## Determination of the biaxial strain in the (110) plane at which Cd3Pb3Se4S2 (P4mm) attains a prescribed mean nearest-neighbour distance

The biaxial strain in the (110) plane at which the mean nearest-neighbour distance of Cd3Pb3Se4S2 (P4mm) attains 2.8287 Å, to within 0.0030 Å, is to be determined. For this purpose, calculations are carried out with PBE using VASP 6.6.1. The settings open to calculation are restricted to -1.6, -0.8, 0, +0.8 and +1.6 %.

The starting point is 0 %, for which 2.8069 Å is found. The value obtained so far is too low. Since stretching a crystal usually moves its atoms apart, the next run is made at +0.8 %, which gives 2.8204 Å. A linear estimate from the last two runs places the target at about +1.29 %. The run is therefore made at +1.6 %, the nearest available setting, and yields 2.8296 Å. This is within the tolerance, and the search ends.